## Screening crystals of two elements by elastic constant C44

Here is the search for an elastic constant C44 of 38.60 GPa, within 3.00 GPa, among 13 crystals of two elements. The elastic constant C44 was calculated for one candidate at a time, with MACE-MPA-0 in MACE.

Here are the volumes per atom of the candidates, as known from previous calculations:

| candidate | volume per atom (Å³) |
|---|---|
| AlMo (R-3m) | 15.45 |
| Al2Cu (antifluorite) | 16.15 |
| SrB6 (Pm-3m) | 10.43 |
| PrP (rock salt) | 26.29 |
| Ti5Ru3 (P4/mmm) | 14.97 |
| NbMo4 (I4/mmm) | 16.52 |
| In2Pt (antifluorite) | 22.65 |
| TaB2 (P6_3/mmc) | 9.74 |
| TaCu2 (P6/mmm) | 13.89 |
| NbNi3 (P6_3/mmc) | 12.44 |
| AgSe3 (Im-3m) | 21.85 |
| YBi (rock salt) | 32.00 |
| MgIn3 (Cu3Au type) | 25.13 |

Among crystals of two elements, a larger volume per atom usually goes with a lower elastic constant C44, at least in earlier results. That steered which candidates I picked. For SrB6, the first candidate, the elastic constant C44 came out as 63.13 GPa. That is too high, so the next candidate had a larger volume per atom: TaCu2, at 13.89 Å³. It gave 45.51 GPa. Going by a straight line through the last two results, the target should lie at a volume per atom near 15.25 Å³. I chose AlMo (15.45 Å³), the closest of those not yet tried, and got 37.83 GPa. This crystal fits the target, so no further candidates needed checking.